# Locating the biaxial strain in the (001) plane at which TiO2 (Fd-3m) attains a prescribed strain normal to the plane

We ask what biaxial strain in the (001) plane brings the strain normal to the plane of TiO2 (Fd-3m) to −2.2 %, allowing a deviation of 0.4 %. The answer is sought through calculations with MACE-MPA-0 in MACE. It should be kept in mind that the available settings are restricted to -2.4, -1.2, +1.2 and +2.4 %, and no calculation can be performed between or beyond them.

The search opens with a run at −1.2 %, which gives 1.9 %.

It is known that a crystal that is stretched in a plane usually gets thinner across it. With the current value too high, this fixes the side on which the search must continue, and the run with +1.2 % returned −2.0 %.

That is close enough to −2.2 %, so no further run is needed.